Using PBE in VASP, runs at several settings of biaxial strain in the (001) plane are made until the density of ZrTi2VC4 (Pmmm) lies within 0.010 g/cm³ of 5.792 g/cm³. At settings other than -3.6, -2.4, -1.2 and 0 %, no runs are possible.

Run one is made at 0 % and gives 5.593 g/cm³. Next step: -1.2 %, chosen because the value is too low and stretching a crystal usually lowers its density. This run gives 5.690 g/cm³.

Drawing a straight line through the last two results puts the target at about -2.5 %, so -2.4 % is run next and gives 5.791 g/cm³. The search therefore ends here, after three runs, with a result close enough to 5.792 g/cm³.